# On the strain along [111] under uniaxial stress needed for a given minimum direct gap in BAs (zinc blende)

To find the strain along [111] under uniaxial stress that brings the minimum direct gap of BAs (zinc blende) to 3.59 eV within 0.05 eV, runs with SCAN in VASP 6.6.1 are made at several settings. Runs could be performed at 0, +1.5, +3 and +4.5 % and at no other settings.

To begin with, a run at +1.5 % gives 3.31 eV. This is too low, and one run does not show which way to go, so a second run is made at +4.5 %. It gives 2.65 eV. Drawing a straight line through the last two results puts the target near +0.2 %, so the next run is at 0 %, the closest setting available. It gives 3.57 eV. That result is within the tolerance, and no further runs were needed.